The aim is to find the biaxial strain in the (001) plane at which GaAlP2 (Pmn2_1) has a density of 3.147 g/cm³, within 0.010 g/cm³. The runs use PBEsol in ABINIT. Runs can be made at -3, -1.5, 0, +1.5 and +3 % only.

At -1.5 %, the first result is 3.289 g/cm³. The result so far was too high. Since stretching a crystal usually lowers its density, the next run used 0 %. It gave 3.237 g/cm³. By a linear estimate, the target lies at about +2.6 %. The run is made at +3 %, the nearest possible setting. It yields 3.145 g/cm³. This is within the tolerance, and the search ended.